Searching crystals of four elements for a crystal with a chosen band gap

Among 12 crystals of four elements, the search looks for one whose band gap comes to 4.08 eV, give or take 0.08 eV, calculating candidates one by one with PBE+D3(BJ) in SIESTA 5.4.2. The crystal structures used here had previously been brought to equilibrium with PBEsol. For every candidate, the mean atomic mass is known in advance and given in the following table.

```
candidate,structure,mean atomic mass (u)
Al4Sb2AsP,Pm,57.2
Mg2Zn2OF6,Pmmn,28.1
Ga3SbAsP,Cm,72.8
Al8Sb4AsP3,R3m,54.4
MgZnSn2O6,R3,42.3
In4Sb2AsP,R3m,101.1
CdHg4Te4Se,R3m,150.4
AlGa3In2As6,Cm,76.3
Ga2InB2P5,I-4m2,43.1
AlIn2AsP2,I-4m2,65.6
Cd3TeSeS,P3m1,96.0
Ga4Sb2AsP,R3m,78.5
```

Among crystals of four elements, the mean atomic mass and the band gap tend to move in opposite directions in earlier results, so a higher mean atomic mass points to a smaller band gap. This helps decide where to look.

The search starts with AlIn2AsP2, which gives 1.06 eV.

That is too low, so the next candidate should have a lower mean atomic mass: Mg2Zn2OF6, with 28.1 u. It gives 4.06 eV.

The result sits close enough to the target to settle the matter, and the search ends with this crystal after two runs.